Selecting among crystals of four elements by minimum direct gap

Which of 12 crystals of four elements has a minimum direct gap of 3.1 eV, within 0.1 eV? Calculations in VASP with revTPSS answer this, one candidate after another. For each candidate, earlier calculations provide the formation energy. The table collects these values.

```
candidate          formation energy (eV/atom)
Pb4TeSeS2 (C2/m)                      -0.5104
LaScAl2O6 (I-42m)                     -3.2721
BaTi2PbO6 (Amm2)                      -2.7580
Li2TaSbO6 (R-3)                       -2.1913
Li2ZrTeO6 (R3)                        -2.1515
Li2HfTeO6 (R3)                        -2.1864
GePbTeS (R3m)                         -0.2942
AlGaInAs3 (P3m1)                      -0.2847
Zr2SiGeO8 (Imm2)                      -2.6673
Cs2AlAgH6 (Fm-3m)                     -0.0965
Ca2NbAlO6 (Fm-3m)                     -2.9361
LaYAl2O6 (I-42m)                      -3.3900
```

Within crystals of four elements, crystals with a higher formation energy mostly show a smaller minimum direct gap. This comes from earlier results. It guides which candidate we try.

We start with GePbTeS. The calculation gives 0.5 eV. The result is too low. The search moves to a lower formation energy. The next candidate is Zr2SiGeO8, at -2.6673 eV/atom. It yields 2.3 eV. This result is too low. A crystal with a lower formation energy is tried next. That is LaScAl2O6, with a formation energy of -3.2721 eV/atom. It gives 3.1 eV. The value meets the target of 3.1 eV. The search ends with this crystal.